# Locating a required formation energy among crystals that contain selenium

This search aims to identify, among 12 crystals that contain selenium, one whose formation energy equals -0.98 eV/atom within 0.05 eV/atom. The formation energy of each candidate is computed individually with PET-OMAD-S in UPET 0.3.1. The following table lists the candidates with their previously known mean atomic mass.

```
candidate      structure  mean atomic mass (u)
Be3HgSe2S2           R3m                  56.2
Sc2GeTe2Se2         Pmm2                  82.2
GaAgTeSe          P4/mmm                  96.0
Zr8Te3SeN8          Imm2                  65.2
Mg2Hg2Te2SeS        Pmm2                 102.0
Sn4Pb4TeSe3S4     I4/mmm                 112.3
ZnHgSnSe3S            P1                  93.4
SrMgSe2           P4/mmm                  67.5
Pd4TeSe7            P3m1                  92.2
Hg4Te3Se             R3m                 158.0
In5CuSe8           F-43m                  90.7
Zn2Cd2TeSe3           Pm                  90.0
```

For crystals that contain selenium, the formation energy is mostly higher where the mean atomic mass is higher, according to earlier results. This relation informs the selection.

Beginning with ZnHgSnSe3S, the calculation yields a formation energy of -0.39 eV/atom.

As the value is too high, a candidate with a lower mean atomic mass is selected, namely Zr8Te3SeN8, with 65.2 u. Its result is -1.62 eV/atom.

A straight line through the last two results puts the target at a mean atomic mass of about 79.9 u. Of the remaining candidates, Sc2GeTe2Se2 comes closest (82.2 u), and it gives -0.99 eV/atom.

This lies within the tolerance, and the crystal is accordingly the one being looked for.